The question is which of 13 crystals that contain antimony has a minimum direct gap of 0.64 eV, within 0.10 eV. The minimum direct gap is calculated for one candidate at a time with PBE in CP2K. The structures used were not relaxed with the present method but had been relaxed earlier with PBE+D3(BJ).

The following table lists the mean atomic mass of the candidates, which is known beforehand.

```
candidate     structure  mean atomic mass (u)
Sb3AsTe4Se2          Pm                   111
Nb2BiSbCl16          C2                    54
TaSbF8             C2/m                    45
TaSbF8             Cmmm                    45
ZrSb2H2O6         P-3m1                    39
Bi3Sb3Te4Se2       P3m1                   138
TaMo2SbO11          R3m                    45
BiSb3Te4Se2          Pm                   124
KNbSb2O6           P4mm                    47
TaSbCl8            Cmmm                    59
HfSb2H2O6         P-3m1                    47
TiSb2H2O6         P-3m1                    35
ScSbTeSe2           R3m                    90
```

The choice was guided by a trend seen in earlier results for crystals that contain antimony: a higher mean atomic mass mostly comes with a smaller minimum direct gap.

1. The search begins with KNbSb2O6. Its minimum direct gap comes out as 1.17 eV.
2. This is too high, so a crystal with a higher mean atomic mass is taken next: TaSbCl8, with a mean atomic mass of 59 u. It gives 1.21 eV.
3. For TaSbCl8, the result went the wrong way despite its mean atomic mass. Other factors besides mean atomic mass clearly play a part, so further candidates are calculated. To bring the result down, ScSbTeSe2 was tried, having a higher mean atomic mass of 90 u. It gives 0.65 eV.

This crystal meets the tolerance and is the one that was looked for.